The target is a mean nearest-neighbour distance of 1.9844 Å, within 0.0600 Å. The candidates are 15 crystals that contain scandium. Each run uses MACE-MPA-0 in MACE on one candidate. Each candidate appears below with its known mean atomic mass.

```
candidate   structure  mean atomic mass (u)
Sc2AlBiO6         R-3                 42.19
Sc2GaIn2N5        R3m                 45.93
Sc4AlN5          Immm                 27.68
ScCN             C2/m                 23.66
ScHf2Nb          Pmm2                123.71
ScInO2       P6_3/mmc                 47.94
LaScB2O6          R-3                 30.15
CaMg4Sc         P-6m2                 30.38
YSc4GaN6         P4mm                 35.21
Sc2AlN3            Cm                 26.49
YScAlN3            Pm                 33.81
Y2Sc2InN5          P1                 45.26
Sc4ZnCdO8       F-43m                 34.69
ScBN2             R3m                 20.95
Sc2B2S5O           C2                 28.78
```

Within crystals that contain scandium, the mean nearest-neighbour distance is mostly larger where the mean atomic mass is higher. This rule from earlier results directs the search.

The search starts with Sc4AlN5. The result is 2.1880 Å. This result is too high. A crystal with a lower mean atomic mass is therefore next. This is ScBN2, with a mean atomic mass of 20.95 u. It gives 1.7029 Å. The last two results define a straight line. It reaches the target at a mean atomic mass of about 24.86 u. ScCN is nearest among those left, at 23.66 u, and it gives 1.6268 Å. The result for ScCN departs from the expected trend. The mean atomic mass does not account for everything. Further candidates follow. To raise the result, we choose Sc2AlN3, whose mean atomic mass of 26.49 u is higher. The calculation gives 2.0240 Å. The tolerance is met. The search ends after four runs.